The aim was to find, among 11 crystals that contain magnesium, one whose volume per atom is 26.0 Å³ to within 0.7 Å³. I used PET-OMat-S+D3(BJ) in UPET and calculated one candidate at a time. For all candidates, the mean atomic mass was known beforehand. It is listed here.

```
candidate	structure	mean atomic mass (u)
MgB2I8	P-3m1	96
Mg2TiO4	spinel	23
MgZnF4	I4_1/amd	28
MgCl2	CdI2 type	32
Mg5PbTe2Se4	Cm	75
Mg2BrCl3	P3m1	39
Mg5TeSe2S2	R3m	47
MgZnCl4	C2/m	39
MgCdSn2As4	I-4	84
Ca2Mg4Se3S3	P2/m	43
MgS	P3m1	28
```

I relied on a trend seen in earlier results for crystals that contain magnesium: where the mean atomic mass is higher, the volume per atom is mostly larger as well. I started with MgS, which gives 22.2 Å³. That is too low, so I turned next to a crystal with a higher mean atomic mass: Mg2BrCl3, whose mean atomic mass is 39 u. It gives 23.0 Å³. A straight line through the last two results puts the target at a mean atomic mass of about 80 u. Of the remaining candidates, MgCdSn2As4 comes nearest, at 84 u. It gives 27.9 Å³. The linear estimate from the last two results is a mean atomic mass of about 67 u. Among the remaining crystals, Mg5PbTe2Se4 with 75 u is nearest, and its result is 29.2 Å³. The rule of thumb failed for Mg5PbTe2Se4, whose result moved away from the target. The mean atomic mass is not the only factor, so I went on with the search. Since the result is too high, the next candidate has a lower mean atomic mass. I chose Mg5TeSe2S2 (47 u), which gives 25.6 Å³. This is the crystal sought, with a value that matches 26.0 Å³ within the tolerance.